Target: a maximum zone-centre phonon frequency without LO shift of 874.22 cm⁻¹, within 30.00 cm⁻¹. Candidates: 12 crystals of space group Pm. Each is calculated in turn with PBE in VASP 6.6.1.

Known values of the mean nearest-neighbour distance, from earlier calculations:

| candidate | mean nearest-neighbour distance (Å) |
|---|---|
| YAlB2N4 | 1.6263 |
| AlGa2BN4 | 1.7536 |
| Cd4Te2SeS | 2.6764 |
| Ga2In2AsN3 | 2.0794 |
| Ga4SbAsP2 | 2.4346 |
| Al4SbAs2P | 2.4669 |
| Cs3KAg2Sb2 | 3.2901 |
| Si5GeN8 | 1.7495 |
| GaIn3SbAs3 | 2.6271 |
| GaAl3N4 | 1.9081 |
| BaTiSO2 | 2.1193 |
| WSnO5 | 1.9096 |

In earlier results for crystals of space group Pm, mean nearest-neighbour distance and maximum zone-centre phonon frequency without LO shift mostly move in opposite directions. A candidate with a larger mean nearest-neighbour distance is therefore expected to have a lower maximum zone-centre phonon frequency without LO shift. The first candidate is Si5GeN8, with a maximum zone-centre phonon frequency without LO shift of 1016.53 cm⁻¹. Above the target. GaAl3N4 has a larger mean nearest-neighbour distance, 1.9081 Å, and gives 715.81 cm⁻¹. Linear estimate: a mean nearest-neighbour distance of about 1.8246 Å. Nearest remaining candidate: AlGa2BN4, at 1.7536 Å. Result: 903.08 cm⁻¹. The search ends at AlGa2BN4: 903.08 cm⁻¹, after three runs.